### The biaxial strain in the (0001) plane at which Al2Ga3SbAs4 (R3m) reaches a chosen volume per atom

At which biaxial strain in the (0001) plane does the volume per atom of Al2Ga3SbAs4 (R3m) reach 25.629 Å³, within 0.040 Å³? To answer this I ran calculations with SevenNet-l3i5 in SevenNet. As it stands, we can compute results at 0, +0.8, +1.6 and +2.4 % and at no other settings.

The calculation at 0 %, the first of the series, gave 24.849 Å³. With the result too low, I relied on the fact that stretching a crystal usually gives it more volume. That points towards +1.6 %, which gave 25.376 Å³.

Drawing a straight line through the last two results, one arrives at about +2.37 %. The closest setting available is +2.4 %, and it gave 25.645 Å³. With this result the target is met within the tolerance, after three runs.